### Finding the share of Si replaced by C that gives Si (diamond) the wanted shear modulus

We look for the share of Si replaced by C at which Si (diamond) has a shear modulus of 69.71 GPa, within 4.00 GPa, and run PBEsol calculations in VASP 6.6.1 to find it. Only 0, 12.5, 62.5, 87.5 and 100 % are available as settings for the runs.

At 0 %, the first calculation yields 61.62 GPa. We begin at the edge of the range and get a value that is too low. This leaves one direction open, so we continue with 12.5 % and obtain 70.68 GPa.

This lies within the tolerance, so the search stops here after two runs. To hit 69.71 GPa exactly, interpolation between the runs points to about 11.2 %.